**Matching the lattice parameter c of HfTi5Si6 (Pmmm) to a goal through the pressure**

At what pressure does the lattice parameter c of HfTi5Si6 (Pmmm) come to 11.32 Å, within 0.01 Å? Calculations with r2SCAN in VASP answer this. The available settings are limited to 0, 5, 10 and 20 GPa.

We start at 0 GPa and get 11.46 Å. Our current value is too high, and pressure usually shortens the lattice parameters. The search therefore moves to 10 GPa, which gives 11.32 Å. The result falls within the tolerance, so the search is finished after two runs.